The task: among 9 crystals of space group P4/mmm, find one with an elastic constant C13 of 216 GPa, within 5 GPa. Each candidate takes a PBEsol calculation in VASP 6.6.1, run one after another. The table below lists the formation energy of every candidate, taken from earlier calculations.

```
candidate  formation energy (eV/atom)
SrPbO2                         −1.954
WMoO6                          −2.068
NbMoSi4                        −0.582
InAuPd2                        −0.453
Ta3Nb                           0.002
GaAlAs2                        −0.139
NbAl3Ni2                       −0.568
NiPt2Ru                         0.056
RbHf2InO6                      −2.624
```

Earlier results for crystals of space group P4/mmm show that those with a higher formation energy mostly have a higher elastic constant C13. We use this to guide the choice. The first candidate is RbHf2InO6, with an elastic constant C13 of 48 GPa. Too low. We pick a crystal with a higher formation energy, NiPt2Ru (0.056 eV/atom), and get 216 GPa. So this is the crystal we wanted, found after two runs.